This entry records the search for a crystal, among 15 oxygen-doped crystals that contain nitrogen, with a change in volume per atom of 0.9 %, within 0.1 %. The change in volume per atom is calculated with r2SCAN in the unnamed code, one candidate at a time. Previous calculations give the following values of the distance to the site's neighbours for the candidates.

| candidate | crystal structure | defect | mean distance to neighbours (Å) |
|---|---|---|---|
| ZrHf5CN5 | Cm | O-doped, cell of 48 atoms | 2.36 |
| Si2Ge3SnN8 | Pm | O-doped, cell of 28 atoms | 1.92 |
| Ta3CN2 | Cm | O-doped, cell of 36 atoms | 2.27 |
| Ca2NCl | R-3m | O-doped, cell of 28 atoms | 2.47 |
| Sc2GaInN4 | P3m1 | O-doped, cell of 32 atoms | 2.18 |
| Cr2N | P-31m | O-doped, cell of 27 atoms | 1.93 |
| Sc2GaIn2N5 | Cm | O-doped, cell of 30 atoms | 2.33 |
| Si3N4 | P6_3/m | O-doped, cell of 28 atoms | 1.81 |
| Zr3CN | R3c | O-doped, cell of 30 atoms | 2.32 |
| SiGe5N8 | Cc | O-doped, cell of 28 atoms | 1.91 |
| TaWN2 | Pmm2 | O-doped, cell of 24 atoms | 2.26 |
| VRuN | I-4m2 | O-doped, cell of 30 atoms | 2.13 |
| ZrHfN | Cmmm | O-doped, cell of 24 atoms | 2.27 |
| Sc3AlInN5 | Cm | O-doped, cell of 30 atoms | 2.29 |
| Ti4C3N | Pm-3m | O-doped, cell of 32 atoms | 2.21 |

Previous results for oxygen-doped crystals that contain nitrogen suggest that the change in volume per atom is mostly smaller when the distance to the site's neighbours is larger, and the candidates are chosen accordingly. The first candidate is O-doped Ta3CN2, whose change in volume per atom comes out as 0.1 %. This lies below the target. With its smaller distance to the site's neighbours of 2.13 Å, O-doped VRuN is calculated next and gives 0.3 %. Too low. The search turns to O-doped Cr2N, whose distance to the site's neighbours of 1.93 Å is smaller, and finds 0.1 %. The result for O-doped Cr2N runs against the expected trend, moving away from the target. The distance to the site's neighbours therefore offers only partial guidance, and the search continues. With the value too low, O-doped Si3N4 is chosen next for its smaller distance to the site's neighbours of 1.81 Å. The calculation returns 1.0 %. This crystal therefore meets the target of 0.9 % within the tolerance and is the one sought.